So here's the problem: for CaF2 (fluorite), what biaxial strain in the (111) plane gives a band gap of 7.129 eV, to within 0.009 eV? We'll work it out with LDA calculations in ABINIT. Before these calculations, the crystal structures had already been relaxed with PBEsol. We can only run the calculation at a fixed set of settings, namely -1, 0, +1 and +2 %.

We start at 0 % and get 7.063 eV. That's under the target, and a single run doesn't show the direction. So we try +1 %, and that gives 7.003 eV. A linear estimate from the last two points puts the target near -1.1 %. So we go to -1 %, the closest available setting, and get 7.124 eV. That is within the tolerance, so the search ends here, after three runs.